For W3MoSe3S5 (Pm), the share of Se replaced by Te is sought at which the formation energy equals −0.6109 eV/atom to within 0.0100 eV/atom. The runs use rev-vdW-DF2 in Quantum ESPRESSO. Calculations can be done at 0, 33.3, 66.7 and 100 % and at no other setting.

At 66.7 %, the first run gives −0.6838 eV/atom. This is too low, and one run does not show which way to go, so a second run is made at 33.3 %. It gives −0.7601 eV/atom.

A linear estimate from the last two runs puts the target at about 99 %. The nearest available setting, 100 %, gives −0.6164 eV/atom. This is within the tolerance, and the search ends.

The table below lists every run described above, in the order in which it was made.

\begin{tabular}{lr}
\hline
share replaced (\%) & formation energy (eV/atom) \\
\hline
66.7 & -0.6838 \\
33.3 & -0.7601 \\
100 & -0.6164 \\
\hline
\end{tabular}